## Controlling the volume per atom of Au3PdSn (P3m1) by biaxial strain in the (0001) plane

The question is at which biaxial strain in the (0001) plane the volume per atom of Au3PdSn (P3m1) reaches 19.393 Å³, within 0.010 Å³. Calculations with r2SCAN in VASP 6.6.1 answer it. Calculations are available only at -2.25, -1.5, -0.75 and 0 %, so the answer must be chosen from these settings.

The search begins at 0 % with a value of 19.663 Å³. It is known that stretching a crystal usually gives it more volume. The present value is too high, so the search moves to -1.5 % and obtains 19.473 Å³. A linear estimate places the target at about -2.13 %. At -2.25 %, the nearest available setting, the result is 19.390 Å³. The target of 19.393 Å³ is thereby reached within the tolerance, after three runs in total.